For InP3O9 (Cc), the biaxial strain in the (001) plane is sought at which the band gap comes to 4.393 eV within 0.010 eV. The runs use PBE in VASP. Calculations are available only at the following settings: -0.8, 0, +0.8 and +1.6 %.

The first run, at -0.8 %, gives 4.421 eV. Because the first setting lay at the limit of the range and the value came out too high, only one side is left to search. The run at 0 % gives 4.373 eV. Between the adjacent settings -0.8 % and 0 % the result passes through 4.393 eV, but neither setting gives a value within the tolerance. The best available choice is 0 %, at 4.373 eV. The target would be reached at about -0.33 % on a straight line between the two results.